This entry seeks the pressure at which NbSn3S8 (P-3m1) has a density of 4.33 g/cm³. A deviation of 0.01 g/cm³ is accepted. The runs use rVV10 in the unnamed plane-wave code. Only the settings 0, 0.5, 1 and 2 GPa are available for runs.

The first run, at 0 GPa, gives 4.21 g/cm³.

The value so far is too low. It is known that pressure raises the density. The next setting is chosen on the side this points to. That setting is 1 GPa. It gives 4.33 g/cm³. This value counts as a match for the target of 4.33 g/cm³. The search ends here.